The aim of this search is the biaxial strain in the (100) plane that brings the volume per atom of Si2GeN4 (Pm) to 11.296 Å³ within 0.020 Å³. All runs use PET-OMat-S in UPET. I have set up calculations at -3, -2, -1 and 0 % only. Settings between these values are not possible.

I started at -3 %, which gives 10.856 Å³. The value so far was too low. Since stretching a crystal usually gives it more volume, I moved to -1 %, on the side this points to, and obtained 11.144 Å³. A straight line through the last two runs reaches the target at about +0.1 %. The nearest available setting is 0 %, which gives 11.287 Å³. That is close enough to the target of 11.296 Å³, and the search ends here.